Which of 10 point defects in crystals that contain tin has a maximum gap near the Fermi level of 0.775 eV, within 0.030 eV? To find out, the maximum gap near the Fermi level is calculated with rVV10 in the unnamed code, one candidate at a time.

What earlier calculations tell us about the change in volume per atom of the candidates is summarised in this table.

| candidate | crystal structure | defect | change in volume (%) |
|---|---|---|---|
| SnPS3 | Pc | 25% Al | 2.617 |
| SnS2 | P6_3mc | Be-doped, cell of 24 atoms | 0.377 |
| Ge3SnSe3S | Pm | Br-doped, cell of 32 atoms | −0.340 |
| Hf2SnSe3S3 | P3m1 | In-doped, cell of 36 atoms | −0.720 |
| Ga2SnI6 | R3 | Bi-doped, cell of 36 atoms | 0.106 |
| SnS | Pnma | Cl-doped, +2.4% biaxial strain in the (100) plane, cell of 32 atoms | 0.276 |
| CdSn5S6 | Pm | In-doped, cell of 24 atoms | −0.969 |
| ZrSnS4 | P-3m1 | Ti-doped, cell of 24 atoms | −1.796 |
| Sn2Sb2Te4S | P-3m1 | Hg-doped, cell of 36 atoms | −0.901 |
| GeSnO2 | P4/nmm | F-doped, cell of 32 atoms | −0.931 |

Earlier results for point defects in crystals that contain tin offer a useful guide: among them, a larger change in volume per atom mostly goes with a larger maximum gap near the Fermi level. That pattern shapes the choice of which candidate to try.

The first candidate is Bi-doped Ga2SnI6, and its maximum gap near the Fermi level comes out at 1.427 eV. The value lies above the target. A smaller change in volume per atom is needed, and Ti-doped ZrSnS4, with −1.796 %, gives 0.521 eV. A linear estimate places the target at a change in volume per atom of around −1.263 %, so the next candidate is In-doped CdSn5S6, whose change in volume per atom is −0.969 %. It gives 0.239 eV. The result for In-doped CdSn5S6 does not follow the rule of thumb and ends up further from the target. Clearly the change in volume per atom is not everything, and the search proceeds. Being too low, the result points towards a larger change in volume per atom, so Br-doped Ge3SnSe3S is tried next. Its change in volume per atom is −0.340 %, and it yields 0.777 eV. That falls inside the tolerance, so this is the crystal the search set out to find.